At which share of As replaced by P does the density of CdAs2 (I4_122) reach 4.30 g/cm³, within 0.07 g/cm³? r2SCAN calculations in VASP answer this. Only 0, 25, 50, 75 and 100 % are available as settings for the runs.

We start at 0 % and obtain 5.70 g/cm³.

The first run used an end setting of the range and its result was too high, so only settings on one side remain. The next is 25 %, which gives 5.40 g/cm³.

The target is still not reached after a step in the right direction, so the next run is at 50 %: 5.06 g/cm³.

The step was in the right direction but fell short. Continuing to 100 % gives 4.30 g/cm³.

The result is close enough to 4.30 g/cm³, and the search ends here.